Objective: the pressure at which GaFe2 (P6/mmm) has a density of 8.63 g/cm³, to within 0.03 g/cm³. Method: PBEsol as implemented in VASP 6.6.1. Calculations are available only at the following settings: 0, 3, 6, 9 and 12 GPa.

An initial run at 0 GPa gives 8.49 g/cm³. It is known that pressure raises the density. As the value so far is too low, the search moves to 6 GPa, which gives 8.77 g/cm³. Taking the last two results as linear gives about 3.0 GPa for the target. The nearest available setting is 3 GPa, with 8.64 g/cm³. With this result inside the tolerance, the search concludes after three runs.